The task here is to find the biaxial strain in the (001) plane that brings the in-plane stress of Cd4Te2SeS (Pm) to −1.11 GPa, with a tolerance of 0.20 GPa. The answer comes from calculations with PBEsol using VASP. Calculations are available only at the following settings: -3, -1.5, +1.5 and +3 %.

Our starting point is −3 %, which gives −1.94 GPa. The value so far is too low. Since more stretching needs more tensile stress, the next setting should lie on the side this indicates, so we try −1.5 %. It gives −0.99 GPa. The result lies within the tolerance, so no further runs are needed. Interpolated between the runs, the value would equal −1.11 GPa at about −1.69 %.